At which biaxial strain in the (100) plane does the mean nearest-neighbour distance of CuInS2 (I-42d) come to 2.359 Å, to within 0.001 Å? We answer this question with HSE06 calculations in the unnamed code. The admissible settings for a run are -3, -2, -1 and 0 %. No other values can be treated.

We begin at 0 %, which yields 2.378 Å. Because stretching a crystal usually moves its atoms apart, a result that is too high tells us on which side of the current setting to look. The next run uses -2 % and yields 2.365 Å. A straight line through the last two runs reaches the target at about -2.9 %. The nearest available setting is -3 %, which gives 2.359 Å. With 2.359 Å at -3 %, the target is met. The search required three runs.

The runs described above are collected in the following table, in the order in which they were carried out.

```
strain (%),mean nearest-neighbour distance (Å)
0,2.378
-2,2.365
-3,2.359
```